At which biaxial strain in the (0001) plane does the volume per atom of InSbTeSe2 (R3m) come to 27.57 Å³, within 0.02 Å³? We find out with MACE-MPA-0+D3(BJ) in MACE 0.3.16. We can run the calculation only at -2, -1, 0, +1 and +2 %.

The first run, at 0 %, gives 27.50 Å³.

Here stretching a crystal usually gives it more volume. Our result is too low, so +1 % is the sensible next step. It yields 27.56 Å³.

This meets the target of 27.57 Å³. The search ends.